Selecting from crystals of space group P31m that contain sulfur by bulk modulus

Which of 8 crystals of space group P31m that contain sulfur has a bulk modulus of 49.0 GPa, within 0.6 GPa? The bulk modulus is calculated with PET-MAD-S 1.6 in UPET 0.3.1, one candidate at a time. The table lists the formation energy of each candidate from earlier calculations.

| candidate | formation energy (eV/atom) |
|---|---|
| Mg3Zn3Cd4Hg2S12 | −0.97 |
| Mg3Zn3CdHg5S12 | −0.81 |
| Zn6Te3SeS2 | −0.72 |
| Ga2InCu3Se3S3 | −0.52 |
| Zn6Te3Se2S | −0.71 |
| GaIn2Cu3Se3S3 | −0.52 |
| Mg3Cd3Te2SeS3 | −1.03 |
| Mg3Zn6Cd3Se11S | −0.98 |

Among crystals of space group P31m that contain sulfur, a higher formation energy mostly goes with a higher bulk modulus, according to earlier results. The search uses this. The first candidate is Zn6Te3SeS2, with a bulk modulus of 56.3 GPa. This is more than the target, which points toward a lower formation energy. Mg3Cd3Te2SeS3, with −1.03 eV/atom, gives 47.7 GPa. A straight line through the last two results puts the target at a formation energy of about −0.98 eV/atom. Of the crystals left, Mg3Zn6Cd3Se11S comes nearest (−0.98 eV/atom), and it gives 53.4 GPa. For a target of 49.0 GPa, the search rule and the results so far narrow the formation energy to between −1.03 eV/atom and −0.98 eV/atom. No untried candidate lies in this interval, so the search stops here. The closest result remains 47.7 GPa, for Mg3Cd3Te2SeS3.